**A search among cadmium-doped crystals for a given substitution energy**

The search covers 12 cadmium-doped crystals, with a target substitution energy of 0.582 eV and a tolerance of 0.100 eV. The substitution energy of one candidate at a time is calculated with PBEsol in VASP 6.6.1.

For each candidate, the change in volume per atom from previous calculations is given in the table below.

| candidate | crystal structure | defect | change in volume (%) |
|---|---|---|---|
| ZnGa2S4 | I-4 | Cd-doped, cell of 35 atoms | 1.8 |
| Al2GaInO6 | P-3m1 | Cd-doped, cell of 40 atoms | 3.3 |
| In2AsP | P3m1 | Cd-doped, cell of 36 atoms | -0.3 |
| AlInP2 | P-4m2 | Cd-doped, cell of 32 atoms | 1.2 |
| LaMg2 | cubic Laves | Cd-doped, cell of 24 atoms | -1.0 |
| Al4CuPt | R-3m | Cd-doped, cell of 24 atoms | 1.7 |
| LaPtSb | half-Heusler | Cd-doped, cell of 24 atoms | 0.3 |
| ZnPd6Pb | P4/mmm | Cd-doped, cell of 32 atoms | -0.8 |
| LiZn3SbO6 | R-3c | Cd-doped, cell of 44 atoms | 3.2 |
| CaNi2 | cubic Laves | Cd-doped, cell of 24 atoms | -1.6 |
| ZrAg5Sn2 | Pmm2 | Cd-doped, cell of 32 atoms | -0.5 |
| TiNbAlC | P-6m2 | Cd-doped, cell of 32 atoms | 1.1 |

Among cadmium-doped crystals, those with a larger change in volume per atom have mostly had a higher substitution energy in earlier results, and the search uses this as a guide.

First, Cd-doped AlInP2 is calculated. Its substitution energy is 1.739 eV. The value lies above the target, so Cd-doped In2AsP, whose change in volume per atom is smaller at -0.3 %, is calculated next. It gives 0.746 eV. Linear estimation from the last two results places the target near a change in volume per atom of -0.5 %. The closest remaining candidate is Cd-doped ZrAg5Sn2, at -0.5 %, which gives 0.265 eV. The search ends without a match. From the results so far and the rule that guided the search, the wanted crystal should have a change in volume per atom between -0.5 % and -0.3 %, but none of the untried candidates lies in that interval. The closest result was that of Cd-doped In2AsP, at 0.746 eV.